Searching among crystals with the wurtzite structure for a given cohesive energy

The search concerns 9 crystals with the wurtzite structure. The aim is to find one with a cohesive energy of 6.1 eV/atom ± 0.1 eV/atom, calculating the candidates one at a time with RPA@HF in VASP. The structures used here are those obtained by relaxation with HSE06. Known values of mean atomic mass for the candidates are listed below.

```
candidate  mean atomic mass (u)
MgS                          28
BAs                          43
SiC                          20
ZnO                          41
MgTe                         76
MgO                          20
ZnS                          49
BP                           21
SiGe                         50
```

Among crystals with the wurtzite structure, a higher mean atomic mass has mostly gone with a lower cohesive energy in earlier results. The choice of candidates follows this. Starting with BP, the result is 4.9 eV/atom. The result falls short of the target. The next candidate should have a lower mean atomic mass, and SiC, at 20 u, is chosen. It yields 6.1 eV/atom. This is the crystal sought. The search ends after two runs.